**Effective hole mass as a selection criterion for crystals of space group Pm**

Among 11 crystals of space group Pm, the one with an effective hole mass of 0.345 mₑ, within 0.040 mₑ, is sought. The effective hole mass is calculated with rVV10 in the unnamed plane-wave code for one candidate at a time. Values of minimum direct gap from earlier calculations are given for each candidate in the following table.

| candidate | minimum direct gap (eV) |
|---|---|
| WMo3Se12 | 0.330 |
| BiSbAs2O8 | 3.093 |
| WMo3O12 | 2.327 |
| Mo2SeS3 | 1.438 |
| Al2Bi2Te3S3 | 0.606 |
| GeSnTeSe | 0.432 |
| WMo3S12 | 0.980 |
| Mo4Te3Se4S | 0.786 |
| Ge4Sn4TeSe7 | 0.707 |
| CdSn5O6 | 1.395 |
| Ge2Pb2TeSe2S | 0.495 |

Candidates are selected using a trend found in earlier results for crystals of space group Pm: those with a larger minimum direct gap mostly have a larger effective hole mass.

As the first candidate, Ge4Sn4TeSe7 is calculated, and its effective hole mass comes out as 0.467 mₑ. A smaller minimum direct gap is sought in the next candidate because the last result lies above the target. This leads to Ge2Pb2TeSe2S, with 0.495 eV, which gives 0.342 mₑ. The target is met by Ge2Pb2TeSe2S, with a value of 0.342 mₑ. The search required two runs.